The question is which pressure brings the density of TaNb2N3 (C2/m) to 11.01 g/cm³, within 0.01 g/cm³. Calculations with PET-OMAD-S in UPET answer it. Runs are possible only at 0, 2.5, 5 and 7.5 GPa.

The search starts at 2.5 GPa. The result is 10.85 g/cm³. The value so far is too low. It is known that pressure raises the density. This points to 5 GPa. The run there gave 10.93 g/cm³. Fitting a straight line to the last two points puts the target at about 7.5 GPa. The run at 7.5 GPa, the nearest option, gives 11.01 g/cm³. This matches the target within the tolerance. The search ends here.